## Search over thickness of a film with (110) faces for a target ionisation energy of GaP (zinc blende)

Using Quantum ESPRESSO with PBEsol, I looked for the thickness of a film with (110) faces at which the ionisation energy of GaP (zinc blende) came to 5.313 eV, allowing a deviation of 0.002 eV. Only the settings 5.8, 7.7, 9.6 and 11.5 Å were available for runs, so I could not check anything in between.

At 5.8 Å, the first result was 5.394 eV. The result from the first run, made at an end setting, was too high. Because no setting existed past that end, the search could only continue in one direction, and 9.6 Å gave 5.320 eV.

The result had moved toward the target without reaching it, so I pushed on to 11.5 Å and got 5.314 eV. Since that was close enough to 5.313 eV, no further runs were needed.